**Tuning the density of Ag3Bi2SbS6 (P-3m1) by pressure**

This search aimed to find the pressure that brings the density of Ag3Bi2SbS6 (P-3m1) to 7.134 g/cm³, within 0.030 g/cm³. All runs used SevenNet-0 in SevenNet 0.13.0. The possible settings were 0, 1.5, 3 and 6 GPa, and runs were restricted to these.

We started at 0 GPa, which gave 6.549 g/cm³. Because pressure raises the density and the last result was too low, the next setting followed directly: 3 GPa. Its run gave 6.846 g/cm³. Drawing a straight line through the last two results put the target near 5.9 GPa. The closest setting we could use was 6 GPa. It gave 7.119 g/cm³. This was within the tolerance, so the search ended after three runs.